Goal: find which of 13 crystals that contain hydrogen has a minimum direct gap of 5.688 eV, within 0.200 eV. The minimum direct gap is calculated for one candidate at a time with r2SCAN in VASP. Relaxation was done separately, with PBEsol, ahead of these calculations. For guidance, the known mean atomic mass of all candidates:

| candidate | structure | mean atomic mass (u) |
|---|---|---|
| NaMgHCl2 | P2/m | 23.84 |
| LiHF2 | I4/mcm | 11.49 |
| Ca2MgBi2H4O10 | P-1 | 36.13 |
| Ca2MgAs2H4O10 | P-1 | 22.02 |
| KH2N | I-4 | 13.78 |
| CaHF | half-Heusler | 20.03 |
| NaH2ClO | Cmcm | 15.29 |
| La2HSe2I | Pmm2 | 93.94 |
| KAgH2O2 | Pm | 30.16 |
| BaH2 | Pnma | 46.45 |
| NaHSe | Pbcm | 34.32 |
| CuAgB2H8 | P3m1 | 16.76 |
| K3AuH4O4 | Imm2 | 31.86 |

For crystals that contain hydrogen, earlier calculations found a smaller minimum direct gap mostly where the mean atomic mass is higher. The next candidate is picked on that basis.

First candidate: BaH2, with a minimum direct gap of 3.793 eV. Since the value is too low, K3AuH4O4 is tried next for its lower mean atomic mass of 31.86 u. It gives 0.579 eV. For K3AuH4O4 the value moved away from the target, against the rule of thumb. The mean atomic mass alone does not decide, and the search continues. To raise the result, the next crystal has a lower mean atomic mass: LiHF2, at 11.49 u. Its calculation gives 9.066 eV. A linear estimate from the last two results points to a mean atomic mass near 19.60 u. The closest remaining candidate is CaHF, at 20.03 u, which gives 5.588 eV. The search ends here, with this crystal as the answer.